Finding the biaxial strain in the (0001) plane that gives La2O3 (P-3m1) a chosen mean nearest-neighbour distance

The aim is to find the biaxial strain in the (0001) plane at which La2O3 (P-3m1) has a mean nearest-neighbour distance of 2.4081 Å, within 0.0020 Å. The runs use PBEsol in GPAW. The possible settings are -2.4, -1.6, -0.8 and 0 %. Values between them were not calculated.

At 0 %, the first result is 2.4211 Å.

So far the value was too high. The search moved to -1.6 % because stretching a crystal usually moves its atoms apart. This run gave 2.3977 Å.

The last two runs define a straight line. It meets the target at about -0.89 %. The next run is at -0.8 %, the nearest setting. The result is 2.4093 Å.

This is close enough to the target. The search took three runs in all.